# Finding the pressure that gives PbSe (rock salt) a chosen Poisson's ratio

The question here is at which pressure the Poisson's ratio of PbSe (rock salt) reaches 0.3053, within 0.0020. I answered it with PBEsol calculations in VASP. The set of possible settings is 0, 2, 4 and 6 GPa, and no others can be run.

A first run is made at 4 GPa. It gives 0.2963. This value is too low. One run does not show which way to go. So a second run is made at 0 GPa. It gives 0.2631. Following a straight line through the last two points, the target lies near 5.1 GPa. The next run is therefore at 6 GPa. It gives 0.3056. This is within the tolerance. The search is complete.